Target: a linear thermal expansion coefficient at 300 K of 31 ×10⁻⁶/K, within 1 ×10⁻⁶/K, among 10 crystals of space group Fm-3m. Each candidate is calculated in turn with PBEsol in VASP.

Earlier calculations give the formation energy for every candidate, as listed below.

\begin{tabular}{lr}
\hline
candidate & formation energy (eV/atom) \\
\hline
NbV3 & 0.05 \\
Sc6InSnB2 & -0.53 \\
Ba2ZnTeO6 & -2.08 \\
LaYSn6 & -0.58 \\
Cs2NaInF6 & -2.77 \\
Nb3W & -0.04 \\
Cs2InAgCl6 & -1.44 \\
CrMo3 & 0.06 \\
KW3 & 1.76 \\
Sr6BiSbN2 & -0.98 \\
\hline
\end{tabular}

Among crystals of space group Fm-3m, a higher formation energy has mostly gone with a smaller linear thermal expansion coefficient at 300 K in earlier results, and the search uses this as a guide. Run 1: Sc6InSnB2, with 9 ×10⁻⁶/K. That is too low, so a crystal with a lower formation energy is next: Cs2NaInF6, with a formation energy of -2.77 eV/atom. It gives 31 ×10⁻⁶/K. The crystal meets the requirement, so no further candidates are checked. Total: two runs.